## Minimum direct gap across crystals that contain selenium: locating a wanted value

This search goes through 12 crystals that contain selenium to find one whose minimum direct gap is 1.095 eV, within 0.050 eV. Candidates are run one at a time with PBEsol in VASP 6.6.1. We did not relax the structures with the same method: that step was done with PBE. The following table gives the known mean atomic mass of each candidate.

| candidate | mean atomic mass (u) |
|---|---|
| SnPb4SeS4 (I4mm) | 115 |
| Pb6SeS5 (P-3m1) | 124 |
| Lu4HfSe4O4 (C2/m) | 97 |
| Sc2Ge3Te3Se3 (C2/m) | 84 |
| PtSnSe (P2_13) | 131 |
| K2Ag2GeSe4 (Fddd) | 76 |
| Al2CdSe4 (spinel) | 69 |
| Zr3HfSe8 (I-42m) | 90 |
| Na3PSe4 (I-43m) | 52 |
| BeCdTeSe (P3m1) | 82 |
| GeSe2 (I-42d) | 77 |
| Mg6Te2SeS3 (P31m) | 48 |

Among crystals that contain selenium, a higher mean atomic mass has mostly gone with a smaller minimum direct gap in earlier results, and the search uses this to choose the next candidate. First up is Sc2Ge3Te3Se3, with a result of 0.556 eV. Since the value is too low, we pick Na3PSe4, whose mean atomic mass is lower at 52 u. The calculation gives 1.074 eV. This crystal therefore meets the target of 1.095 eV, and the search is complete after two runs.